We look for the volume per atom at which the pressure of C (diamond) reaches -1 GPa, within 4 GPa, and answer this with r2SCAN+rVV10 calculations in VASP. We restrict the search to 5.123, 5.461, 5.64, 5.785, 5.899 and 6.012 Å³, since the setup allows runs at these settings only.

We begin with a run at 5.785 Å³, which gives -11 GPa.

The last run leaves the value too low. It is known that a smaller volume means a higher pressure. Accordingly, the next run takes 5.123 Å³, giving 51 GPa.

The last two runs define a straight line that meets the target at roughly 5.68 Å³. We take 5.64 Å³, the nearest available setting, and obtain -1 GPa.

This falls within the tolerance, which completes the search in three runs.

We list the runs from this report in the table below, keeping the order in which they were made.

```
volume per atom (Å³)  pressure (GPa)
5.785                            -11
5.123                             51
5.64                              -1
```